The question here was which of the 11 films that contain sulfur reaches an ionisation energy of 6.043 eV to within 0.090 eV. I used LDA in VASP and calculated the candidates one after the other. Before these calculations, I had relaxed the crystal structures with PBEsol. The following table shows the band gap of the candidates, as known from earlier calculations.

<table>
<tr><th>candidate</th><th>crystal structure</th><th>film</th><th>band gap (eV)</th></tr>
<tr><td>Na3AsS4(001)</td><td>I-43m</td><td>17.5 Å</td><td>1.5</td></tr>
<tr><td>Pb3SeS2(010)</td><td>Immm</td><td>9.0 Å</td><td>0.7</td></tr>
<tr><td>GeSnTeS(11-20)</td><td>R3m</td><td>6.2 Å</td><td>0.4</td></tr>
<tr><td>Cu2GeS3(010)</td><td>Cc</td><td>11.1 Å</td><td>0.4</td></tr>
<tr><td>AlPS4(100)</td><td>I-4</td><td>5.5 Å</td><td>2.7</td></tr>
<tr><td>Hg2TeS(11-20)</td><td>P3m1</td><td>8.8 Å</td><td>0.8</td></tr>
<tr><td>PtSnS4(110)</td><td>Imma</td><td>5.1 Å</td><td>0.3</td></tr>
<tr><td>K3Ag2Bi5S10(11-20)</td><td>–</td><td>10 Å, Ag at the surface</td><td>0.7</td></tr>
<tr><td>Ti3SO5(001)</td><td>–</td><td>14 Å, S at the surface</td><td>1.9</td></tr>
<tr><td>ThS2(001)</td><td>Pnma</td><td>8.6 Å</td><td>2.8</td></tr>
<tr><td>Cu4SO(110)</td><td>P-43m</td><td>6.4 Å</td><td>0.6</td></tr>
</table>

For films that contain sulfur, earlier results suggest that the ionisation energy is mostly higher when the band gap is larger. I used this rule to pick candidates.

I started with GeSnTeS(11-20), which gave 4.728 eV. Because the result was too low, I looked for a larger band gap and chose Ti3SO5(001) at 1.9 eV. I got 7.342 eV. Because the result was too high, I looked for a smaller band gap and chose Cu4SO(110) at 0.6 eV. I got 5.555 eV. From a linear estimate based on the last two results, the target should lie near a band gap of 1.0 eV. The closest remaining candidate was Hg2TeS(11-20), at 0.8 eV, which gave 5.507 eV. Against my expectation, Hg2TeS(11-20) moved the result away from the target. So other things besides the band gap must play a role, and I carried on. To bring the result up, I went to Na3AsS4(001), which has a larger band gap (1.5 eV). Its result was 6.096 eV. So this is the crystal I was searching for, and I stopped at this point.